### Screening crystals that contain caesium for a chosen refractive index

Runs with PBEsol in VASP are used to find a crystal with a refractive index of 1.68, within 0.03. There are 12 crystals that contain caesium to choose from, and they are calculated one at a time. The minimum direct gap of each candidate is known from earlier calculations. The table lists these values.

| candidate | structure | minimum direct gap (eV) |
|---|---|---|
| Cs2NaInCl6 | Fm-3m | 3.090 |
| Cs2PtCl6 | Fm-3m | 1.957 |
| CsKMgTe2 | P-4m2 | 1.526 |
| CsPH2O4 | P2_1 | 5.417 |
| CsKSiF6 | F-43m | 7.149 |
| Cs2BrF | Heusler | 4.764 |
| Cs3AlF6 | Fm-3m | 6.484 |
| CsKNb2O6 | R3m | 2.585 |
| Cs3Sb2Cl9 | P321 | 2.221 |
| Cs4SeS4 | P-43m | 1.587 |
| Cs2SnBrCl5 | I4mm | 2.189 |
| Cs2PbO3 | Cmc2_1 | 1.577 |

The choice of candidates is guided by earlier results. For crystals that contain caesium, those with a larger minimum direct gap mostly have a lower refractive index.

CsKMgTe2 is calculated first. It gives 2.22. Too high a value calls for a larger minimum direct gap. The next candidate is CsPH2O4, at 5.417 eV. The result is 1.57. The last two results define a straight line. It reaches the target at a minimum direct gap of about 4.759 eV. Cs2BrF is nearest among those left, at 4.764 eV, and it gives 1.70. This is within the tolerance. This crystal is the one sought.